Problem: from 9 films that contain aluminium, find a crystal with an ionisation energy of 5.91 eV (tolerance 0.09 eV). The ionisation energy is computed with PBE in CP2K for one candidate at a time. Before these calculations, the structures had been relaxed with a different method, PBEsol.

For each candidate, the table lists the band gap obtained in earlier calculations.

```json
[
  {"candidate": "BaAlSiH(11-20)", "crystal structure": "P3m1", "film": "8.6 Å", "band gap (eV)": 0.483},
  {"candidate": "Al2O3(001)", "crystal structure": "C2/m", "film": "21.9 Å", "band gap (eV)": 2.837},
  {"candidate": "Sc2AlGa3N6(10-10)", "crystal structure": "P31m", "film": "14.8 Å", "band gap (eV)": 2.065},
  {"candidate": "AlGa3As2P2(010)", "crystal structure": "Cm", "film": "5.9 Å", "band gap (eV)": 0.307},
  {"candidate": "Al2Ga3P4N(11-20)", "crystal structure": "R3m", "film": "3.7 Å", "band gap (eV)": 2.311},
  {"candidate": "Y3AlN4(11-20)", "crystal structure": "R-3m", "film": "5.0 Å", "band gap (eV)": 0.256},
  {"candidate": "GaAlP2(11-20)", "crystal structure": "R3m", "film": "3.9 Å", "band gap (eV)": 2.071},
  {"candidate": "Al2BAs3(11-20)", "crystal structure": "P3m1", "film": "7.6 Å", "band gap (eV)": 0.845},
  {"candidate": "Al2CS(11-20)", "crystal structure": "P3m1", "film": "6.9 Å", "band gap (eV)": 1.567}
]
```

Among films that contain aluminium, earlier results show a common trend: the larger the band gap, the higher the ionisation energy, in most cases. This trend directs the search.

The search begins with Sc2AlGa3N6(10-10), and the result is 4.18 eV. The result is below the target. The next candidate should have a larger band gap, and Al2O3(001) (band gap 2.837 eV) gives 6.78 eV. A linear estimate places the target near a band gap of 2.579 eV. The next candidate is Al2Ga3P4N(11-20) (2.311 eV), the closest of those remaining, with a result of 5.93 eV. This matches the target of 5.91 eV within the tolerance. The crystal sought has been found.